At which pressure does SiGe2C (Pmm2) attain a mean nearest-neighbour distance of 2.10 Å within 0.01 Å? I address this question with PET-MAD-S 1.6 in UPET. The settings available to me were 0, 3, 6, 9 and 12 GPa, and I have no results in between.

The initial run at 0 GPa gives a value of 2.16 Å.

At this point my result was too high. It is known that pressure usually brings the atoms closer together, so the next setting I chose was 3 GPa, and it yielded 2.14 Å.

From a linear estimate based on the last two runs, I expect the target near 9.0 GPa. I run the closest available setting, 9 GPa, and obtain 2.12 Å.

The last two runs, joined by a straight line, put the target at roughly 15.0 GPa. At 12 GPa, the nearest available setting, I find 2.10 Å.

The result agrees with 2.10 Å within the tolerance, which concluded the search. In total I made four runs.